We have 10 crystals of four elements and want the one whose band gap is 6.549 eV, give or take 0.200 eV. Each candidate is calculated separately with HSE06@PBE in GPAW. The crystal structures were relaxed beforehand with PBEsol, not with the method used for these values.

The table below gives the known mean atomic mass of each candidate.

| candidate | mean atomic mass (u) |
|---|---|
| K2CaC2O6 (R-3m) | 21.66 |
| ZrSiN2O (Cm) | 32.66 |
| Ba2NbAlO6 (P4/mmm) | 49.05 |
| CaLiAlF6 (P-31c) | 20.89 |
| Al2GaP2N (Cm) | 33.27 |
| Al2Ga2Sb3P (Amm2) | 73.71 |
| Li2GePbSe4 (I-4) | 76.20 |
| AlGaInP3 (Imm2) | 50.74 |
| Rb4PdPtC4 (P-3m1) | 69.14 |
| HfCdSi2O7 (C2) | 41.73 |

For crystals of four elements, previous results suggest that the mean atomic mass and the band gap tend to move in opposite directions. So a candidate with a higher mean atomic mass is likely to have a smaller band gap.

1. First up is CaLiAlF6, with a band gap of 10.163 eV.
2. The result is above the target, so I moved to a crystal with a higher mean atomic mass, namely Ba2NbAlO6 (49.05 u). That gives 2.370 eV.
3. The linear estimate through the last two runs is a mean atomic mass near 33.95 u. The best match left is Al2GaP2N, with 33.27 u, giving 1.205 eV.
4. That goes against the rule of thumb: Al2GaP2N is further from the target, so the mean atomic mass alone doesn't decide it. To bring the value up, the next candidate needs a lower mean atomic mass. That is K2CaC2O6, with 21.66 u, which gives 6.501 eV.

So this crystal is the one, found after four runs.